For ZnS (zinc blende), the biaxial strain in the (001) plane is sought that gives a minimum direct gap of 1.992 eV to within 0.003 eV. Each setting is evaluated with rev-vdW-DF2 in VASP. Calculations are available only at -0.8, 0, +0.8 and +1.6 %, so the question can be answered only for these settings.

A first calculation is made at 0 % and gives 1.986 eV. With the result below the target and no direction yet known, a second run at -0.8 % is needed. It gives 1.993 eV. With this value inside the tolerance, no further runs are needed.